The aim here is to find the biaxial strain in the (001) plane at which NbIr2BiS8 (Pmn2_1) has a volume per atom of 20.35 Å³, give or take 0.04 Å³, using calculations with r2SCAN+D3(BJ) in the unnamed code. The choice is limited, as the calculations can be carried out only at -2, -1, 0, +1 and +2 %.

At 0 %, the starting point, the result is 20.57 Å³. Because stretching a crystal usually gives it more volume, a value that is too high points towards -2 %. Running that setting yields 20.11 Å³.

On a straight line through the last two points, the target falls at about -1.0 %. The closest setting we can use is -1 %, and it yields 20.34 Å³. This falls within the tolerance of the target, and the search ends after three runs.

Here, for completeness, are all the calculations in the order they were done.

```
strain (%)  volume per atom (Å³)
0                          20.57
-2                         20.11
-1                         20.34
```